Our task is to find, among 11 crystals of space group I4/mmm, a crystal whose elastic constant C11 is 147.1 GPa, within 20.0 GPa. We use PET-OMAD-S in UPET and calculate one candidate after another. The table below lists the volume per atom for each candidate, taken from earlier calculations.

```
candidate  volume per atom (Å³)
Hf3Pt4                   17.609
Zr4P4C                   23.582
Ta3W2C5                  10.682
W2Ge                     15.147
K2HgO2                   20.966
LaScSn                   28.363
C                         5.936
SrCu2Si2                 16.828
Sc2AlC2                  13.521
Zr4Sb4C                  29.873
Pt2Ge                    16.407
```

Earlier results tell us something useful about crystals of space group I4/mmm: when the volume per atom is larger, the elastic constant C11 is mostly lower. This guides which candidate we pick.

Our first candidate, C, gives 923.4 GPa. Too high. So we look for a larger volume per atom and choose Zr4Sb4C, at 29.873 Å³. Its result is 88.0 GPa. The linear estimate from the last two results is a volume per atom of about 28.180 Å³. Among those left, LaScSn is nearest at 28.363 Å³, and its result is 114.4 GPa. We are below the target, which points to a smaller volume per atom. The next candidate is Zr4P4C, with a volume per atom of 23.582 Å³, and it gives 167.7 GPa. This search ends without finding the crystal we wanted. According to the results so far and the rule we used to choose candidates, its volume per atom should lie between 23.582 Å³ and 28.363 Å³. None of the untried candidates has a volume per atom in that range. Over all four runs, the closest result was the one for Zr4P4C, at 167.7 GPa.